The target is a maximum zone-centre phonon frequency without LO shift of 562.7 cm⁻¹ for MgZnO2 (R-3m), within 0.7 cm⁻¹, and the setting to be found is the biaxial strain in the (0001) plane. All runs use LDA in VASP. Runs are possible at -1.5, -1, -0.5 and 0 % and at no other setting.

The first run, at 0 %, gives 553.3 cm⁻¹. The starting setting sat at the edge of what is available, and the value it produced is too low. That leaves only settings on one side. Running −0.5 % next gives 558.2 cm⁻¹. From the last two runs, a linear estimate places the target near −0.96 %. The run at −1 %, the nearest available setting, gives 563.2 cm⁻¹. This meets the tolerance, and no further runs are needed.